This search looks for the strain along [0001] under uniaxial stress at which the uniaxial stress of MoSeS (P-6m2) hits -0.3 GPa to within 0.1 GPa, using PBE+D3(BJ) as implemented in VASP. Only -1, -0.5, +0.5 and +1 % are available as settings for a run.

At +1 % the result is 0.6 GPa. The current result is too high. It helps to recall that more stretching needs more tensile stress. Following that, we moved to +0.5 %, with a result of 0.3 GPa. A straight line through the last two runs reaches the target at about -0.50 %. The nearest setting we can use is -0.5 %, and it gives -0.3 GPa. This is within the tolerance, and the search is complete after three runs.

For reference, here are all the runs from this entry, in the order they were done.

```
strain (%)  uniaxial stress (GPa)
1                             0.6
0.5                           0.3
-0.5                         -0.3
```